The task: find the biaxial strain in the (001) plane at which Ca2GeO4 (I4/mmm) has a strain normal to the plane of -0.972 %, within 0.100 %. We use LDA in VASP 6.6.1 for each run. Pick from -1.5, -0.75, +0.75 and +1.5 %. Those are the only settings we can run.

We start at +0.75 %. The result is -0.486 %.

The last value was too high. Since a crystal that is stretched in a plane usually gets thinner across it, the right move is toward +1.5 %. The result there is -0.957 %. This is close enough to the target of -0.972 %, and we stop after two runs.